The question here is which strain along [11-20] under uniaxial stress gives BN (P6_3/mmc) a minimum direct gap of 5.18 eV, to within 0.01 eV. Calculations with G0W0@PBE, run in VASP 6.6.1, are used to answer it. The structures used here had been relaxed beforehand with a different method, rev-vdW-DF2. Within this protocol, a run can be made at each of -2, -1, 0, +1 and +2 %, and at no setting outside this list.

At -2 %, the starting point, the calculation gives 5.22 eV. The value obtained at the extreme setting used first is too high. This leaves only the settings on one side to be examined, beginning with -1 %, for which the calculation gives 5.18 eV. The deviation from the target is now within the tolerance. The search therefore ends after two runs.